The strain along [0001] under uniaxial stress is sought at which ScAl2InN4 (P3m1) has a band gap of 1.838 eV within 0.009 eV. Each run is a PBEsol calculation in SIESTA. Runs can be performed at -3, -2, -1 and 0 % and at no other setting.

At 0 %, the first result is 1.772 eV. The first run sat at one end of the settings and fell short of the target. Only one side is left to search, so -1 % comes next, with 1.837 eV. The result is within the tolerance, so the search stops here, after two runs.